## A target minimum direct gap among sheets that contain sulfur

For 10 sheets that contain sulfur, the question is which one has a minimum direct gap of 1.09 eV, give or take 0.02 eV. The minimum direct gap of each candidate is calculated in turn with LDA in VASP 6.6.1.

For each candidate, the mean nearest-neighbour distance is already known from earlier calculations:

```
candidate                            form  mean nearest-neighbour distance (Å)
Bi2Te2S                      single layer                                2.979
SnS2                  parallel, S over Sn                                2.560
ZrSeS                            2 layers                                2.576
InSbTe2S                     single layer                                2.813
Bi2S3                        single layer                                2.750
PtSeS                        single layer                                2.416
GaSBr                        single layer                                2.426
WSeS                turned 180°, S over W                                2.434
Sn2SeS3                      single layer                                2.577
ZrS2       turned 180°, S over a deeper S                                2.535
```

Guided by earlier results for sheets that contain sulfur, the search assumes that a larger mean nearest-neighbour distance mostly means a smaller minimum direct gap.

For InSbTe2S, the first candidate, the result is 0.87 eV. Too low. The search turns to Sn2SeS3, whose mean nearest-neighbour distance of 2.577 Å is smaller, and finds 1.06 eV. A linear estimate from the last two results gives a mean nearest-neighbour distance of about 2.540 Å. With 2.535 Å, ZrS2 is the closest of the remaining crystals, and it yields 1.50 eV. By a linear estimate from the last two results, the target corresponds to a mean nearest-neighbour distance of about 2.574 Å. Among those left, ZrSeS is nearest with 2.576 Å. It gives 1.09 eV. With this result, the search has found its crystal.